This section asks which biaxial strain in the (001) plane gives WO3 (P2_1/c) a minimum direct gap of 1.27 eV, within 0.02 eV. Each run is a PBEsol calculation in VASP 6.6.1. The choice is restricted to the settings -1, 0, +1 and +2 %, since runs are possible at these values only.

At 0 %, the starting point, the result is 1.34 eV. The value is above the target. One run alone cannot tell us the direction, so we try +1 % next and obtain 1.30 eV.

A straight line through the last two runs reaches the target at about +1.8 %. The nearest available setting is +2 %, which gives 1.22 eV. Between +1 % and +2 %, which sit next to each other among the available settings, the result crosses the target of 1.27 eV. Neither one falls within the tolerance, though, so the search stops without a match. +1 % comes closest with 1.30 eV, and a straight line between the two would hit the target near +1.4 %.